### Status of the search among calcium-doped crystals that contain oxygen for a wanted change in volume per atom

Among 8 calcium-doped crystals that contain oxygen, I am looking for one with a change in volume per atom of 2.4 %, within 0.1 %. I calculate the change in volume per atom one candidate at a time with PBEsol in VASP 6.6.1.

Before choosing, I collected the distance to the site's neighbours of each candidate from earlier calculations, as shown in the following table.

```
candidate	crystal structure	defect	mean distance to neighbours (Å)
NaLaTi2O6	I-42m	Ca-doped, cell of 40 atoms	2.6851
Sr2ZrTiO6	I4/m	Ca-doped, cell of 40 atoms	2.8059
Sr3AlO4F	I4/mcm	Ca-doped, cell of 36 atoms	2.7952
TaFePb2O6	Fm-3m	Ca-doped, cell of 40 atoms	2.1236
YTaO4	C2/c	Ca-doped, cell of 24 atoms	2.4070
Sr2TiReO6	Fm-3m	Ca-doped, cell of 40 atoms	2.7522
LuYO3	P-3m1	Ca-doped, cell of 30 atoms	2.4282
La2YAlO6	R-3	Ca-doped, cell of 40 atoms	2.2513
```

I used a trend from earlier results for calcium-doped crystals that contain oxygen. Those with a larger distance to the site's neighbours mostly have a smaller change in volume per atom.

The first candidate is Ca-doped Sr2TiReO6, with a change in volume per atom of -0.4 %. The value is below the target. I therefore chose Ca-doped TaFePb2O6, with its smaller distance to the site's neighbours of 2.1236 Å, and got 2.4 %. With this result, I have found the crystal I was looking for, after two runs.